We want a crystal with a surface energy of 0.43 J/m², within 0.02 J/m², from a list of 11 films that contain cadmium. Method: PBEsol, program: GPAW 26.7.0, one candidate per run.

Below is the mean nearest-neighbour distance per candidate, as found in earlier calculations.

```
candidate         crystal structure    film  mean nearest-neighbour distance (Å)
Cd2Pb3Te5(100)                 C2/m  12.8 Å                                 2.91
CdHgTeS(11-20)                 P3m1   8.7 Å                                 2.56
MnCdTeSe(11-20)                 R3m   8.7 Å                                 2.56
CaCdF4(11-20)                  R-3m   7.6 Å                                 2.26
Cd2AsBr(11-20)                 P3m1   8.9 Å                                 2.58
MgCdSeS(11-20)                 P3m1   8.3 Å                                 2.46
ZnCd2S3(100)                     C2  18.0 Å                                 2.37
Cd2SnO4(010)                   Pbam   5.0 Å                                 2.08
Cd2TeSe(100)                 Pmn2_1   6.7 Å                                 2.63
Cd5HgTe3Se3(010)                 Cm  13.4 Å                                 2.65
CdGeN2(11-20)                  P3m1   6.6 Å                                 1.91
```

Earlier work on films that contain cadmium suggests a rule of thumb: where the mean nearest-neighbour distance is larger, the surface energy is mostly lower. We follow it here. MnCdTeSe(11-20) goes first and gives 0.30 J/m². That falls short. Trying a smaller mean nearest-neighbour distance with ZnCd2S3(100) (2.37 Å) gives 0.46 J/m². A straight line through the last two results puts the target at a mean nearest-neighbour distance of about 2.41 Å. Of those left, MgCdSeS(11-20) (2.46 Å) is closest, and it gives 0.42 J/m². That matches 0.43 J/m² within the tolerance, so this is our crystal.